Which of these 14 films with (110) faces has an electron affinity of 2.90 eV, within 0.20 eV? The electron affinity is calculated with revTPSS in VASP, one candidate at a time. For the structures, we relied on a prior relaxation with r2SCAN. Earlier calculations give the band gap of each candidate, listed below.

```
candidate       crystal structure                     film  band gap (eV)
TaRhO4(110)                I4_1md                    7.1 Å            0.6
NaNO2(110)                   Imm2                    9.1 Å            2.8
CdGeAs2(110)                I-42d                    8.4 Å            0.7
InAs(110)             zinc blende                   10.8 Å            0.8
Li2SiO3(110)               Cmc2_1                    9.3 Å            4.5
HfSnO4(110)                I4_1md                    9.7 Å            2.6
CdHgS2(110)                Pmn2_1                   14.6 Å            1.0
LiSi2N3(110)               Cmc2_1                    4.6 Å            3.4
LiCl(110)               rock salt                   14.3 Å            5.5
Al7Sb2As5(110)                  –  14 Å, Sb at the surface            0.4
InSb(110)             zinc blende                   13.9 Å            0.6
SrMgSe2(110)               P4/mmm                   14.8 Å            1.3
Al7As5P2(110)                   –   14 Å, P at the surface            0.9
Ag4WO4(110)                I4/mmm                    9.9 Å            1.1
```

Earlier results for films with (110) faces show that those with a larger band gap mostly have a smaller electron affinity. This helps decide which candidate to try next.

1. The search begins with HfSnO4(110), at 5.22 eV.
2. Too high. We move to a larger band gap and try LiCl(110) (5.5 eV), which gives 1.26 eV.
3. A straight line through the last two results puts the target at a band gap of about 4.3 eV. Of the crystals left, Li2SiO3(110) comes nearest (4.5 eV) and gives 1.19 eV.
4. With Li2SiO3(110), the result moved away from the target instead of toward it. The band gap isn't all that counts, so we go on with the search. Since that is too low, we pick NaNO2(110), whose band gap is smaller at 2.8 eV. Its result is 2.96 eV.

This crystal is the one we were after, and the search ends.